**Screening lead-doped crystals for a target maximum gap near the Fermi level**

This search looks for a crystal with a maximum gap near the Fermi level of 0.52 eV, within 0.01 eV, among 8 lead-doped crystals. The maximum gap near the Fermi level is calculated with rev-vdW-DF2 in Quantum ESPRESSO, one candidate at a time.

The following table lists the change in volume per atom of each candidate. These values come from earlier calculations.

| candidate | crystal structure | defect | change in volume (%) |
|---|---|---|---|
| GeSb2Te4 | R3m | Pb-doped, cell of 28 atoms | 0.1 |
| GeSb2Te2S2 | R3m | Pb-doped, cell of 28 atoms | 0.3 |
| YGe2SbTe5 | P3m1 | Pb-doped, cell of 36 atoms | 0.7 |
| Sb2Te2Se | R3m | Pb-doped, cell of 35 atoms | 0.5 |
| BiIO | P4/nmm | Pb-doped, cell of 24 atoms | 2.1 |
| GeSb2S4 | R3m | Pb-doped, cell of 28 atoms | -0.2 |
| GeBiSbS4 | R3m | Pb-doped, cell of 28 atoms | 0.6 |
| Ge2Sb2Te5 | P-3m1 | Pb-doped, cell of 36 atoms | -0.2 |

Earlier results cover lead-doped crystals. They show that a larger change in volume per atom mostly comes with a larger maximum gap near the Fermi level. The workflow uses this to pick candidates. The first calculation is for Pb-doped GeSb2Te4. The maximum gap near the Fermi level is 0.20 eV. This result is too low. The next candidate therefore has a larger change in volume per atom. It is Pb-doped Sb2Te2Se, with a change in volume per atom of 0.5 %. Its result is 0.29 eV. Since the value is too low, the next crystal needs a larger change in volume per atom. Pb-doped YGe2SbTe5 has a change in volume per atom of 0.7 %. Its calculated value is 0.52 eV. This crystal meets the tolerance. The search among candidates is complete.